**In3Ag5O4 (C2/m): finding the pressure that gives a chosen mean nearest-neighbour distance**

We seek the pressure at which the mean nearest-neighbour distance of In3Ag5O4 (C2/m) comes to 2.2566 Å, within 0.0040 Å. Each run is a calculation with PBEsol in the unnamed code. The settings open to calculation are 0, 3, 6 and 12 GPa.

A first calculation at 0 GPa gives 2.2798 Å. At this stage the value is too high. Because pressure usually brings the atoms closer together, the search moves to 3 GPa. The result is 2.2556 Å. This value is close enough to the target of 2.2566 Å. No further run is needed. Interpolation puts the setting for exactly 2.2566 Å at about 2.88 GPa.